The task was to identify which of 11 barium-doped crystals that contain oxygen has a change in volume per atom of 1.30 % within 0.20 %. The change in volume per atom was computed successively for individual candidates with PET-OMat-S in UPET 0.3.1.

As a starting point, the table below lists the distance to the site's neighbours of each candidate as obtained in earlier calculations.

| candidate | crystal structure | defect | mean distance to neighbours (Å) |
|---|---|---|---|
| Rb2Sn2O3 | R-3m | Ba-doped, cell of 28 atoms | 2.932 |
| SrO | rock salt | Ba-doped, cell of 32 atoms | 2.698 |
| LiLa2FeO6 | R-3 | Ba-doped, cell of 40 atoms | 2.781 |
| LaYO3 | P-3m1 | Ba-doped, cell of 30 atoms | 2.732 |
| K2Ge2Pb2O7 | P-3 | Ba-doped, cell of 39 atoms | 2.783 |
| CsO2 | I4/mmm | Ba-doped, cell of 24 atoms | 2.846 |
| ZrFe2PbO6 | R3 | Ba-doped, cell of 40 atoms | 2.686 |
| SrHfO3 | I4/mcm | Ba-doped, cell of 40 atoms | 2.846 |
| Sr3HfTi2O9 | P4/mmm | Ba-doped, cell of 30 atoms | 2.855 |
| Sr2TiNbO6 | I4/m | Ba-doped, cell of 30 atoms | 2.876 |
| NaLiNb2O6 | R3 | Ba-doped, cell of 40 atoms | 2.666 |

Earlier results for barium-doped crystals that contain oxygen show that those with a larger distance to the site's neighbours mostly have a smaller change in volume per atom. This trend was used to guide the choice among the candidates.

The first candidate, Ba-doped K2Ge2Pb2O7, gives a change in volume per atom of -1.04 %.

As the result falls short of the target, we turned to a crystal with a smaller distance to the site's neighbours, namely Ba-doped SrO (2.698 Å), which yields 1.68 %.

A straight line through the two most recent results meets the target at a distance to the site's neighbours near 2.710 Å. The nearest remaining candidate, Ba-doped LaYO3 with 2.732 Å, gives 4.15 %.

The outcome for Ba-doped LaYO3 does not follow the rule of thumb, suggesting that the distance to the site's neighbours accounts for only part of the variation. With the value above the target, the search moved to Ba-doped LiLa2FeO6, a crystal with a larger distance to the site's neighbours (2.781 Å), which gives 1.20 %.

This agrees with the target of 1.30 % within the tolerance, so this crystal is the one sought, identified after four runs.